The question is which of 9 crystals that contain tungsten has a minimum direct gap of 1.602 eV, within 0.020 eV. The minimum direct gap is calculated with r2SCAN in VASP, one candidate after the other. The structures used here come from an earlier relaxation with r2SCAN+D3(BJ).

The table lists the mean atomic mass of each candidate. These values are already known.

```
candidate        mean atomic mass (u)
W2TeSe3 (P3m1)                  122.0
WMoSe2S2 (Cm)                    83.6
W3MoTe4Se4 (Cm)                 122.8
WMoTeSe3 (C2/m)                 107.4
W2MoS6 (P3m1)                    72.9
WMoSe3S (P3m1)                   91.5
WMoSe2S2 (P3m1)                  83.6
WMo3Se4S4 (R3m)                  76.3
WMoTe4 (Cm)                     131.7
```

For crystals that contain tungsten, earlier results link the two properties. Those with a higher mean atomic mass mostly have a smaller minimum direct gap. The next candidate is chosen on this basis. Candidate 1 is WMoSe2S2 (P3m1), with a result of 1.476 eV. This falls short. The next candidate, W2MoS6, has a lower mean atomic mass of 72.9 u. Its result is 1.595 eV. This is the crystal the search looked for.